The volume per atom of crystals that contain magnesium: selecting a candidate with a desired value

To find a crystal with a volume per atom of 25.966 Å³, within 0.600 Å³, among 12 crystals that contain magnesium, the candidates are calculated successively with PBE in SIESTA. Each candidate is listed below with its mean atomic mass, which does not need to be calculated.

```
candidate        structure  mean atomic mass (u)
MgSnN2                 R3m                    43
Mg3SnTe2Se2           Pmmm                    76
Mg2SiGeN4              I-4                    26
Mg5ZnHg2Se4S4           P1                    65
YMg              CsCl type                    57
MgZnSi2O6               Cm                    24
MgO            zinc blende                    20
Mg2Zn5CdO8             R3m                    38
MgAl               WC type                    26
MgZn2CdO4            P-42m                    41
MgSiN2              Pna2_1                    20
Li2MgSb             P4/mmm                    40
```

The choice is guided by a trend in earlier results for crystals that contain magnesium: those with a higher mean atomic mass mostly show a larger volume per atom.

1. The first candidate is Mg2Zn5CdO8, for which the volume per atom comes out as 12.902 Å³.
2. This result is too low, so a crystal with a higher mean atomic mass is taken next: Mg3SnTe2Se2, with a mean atomic mass of 76 u. It gives 26.193 Å³.

This crystal thus satisfies the criterion, and the search ends here.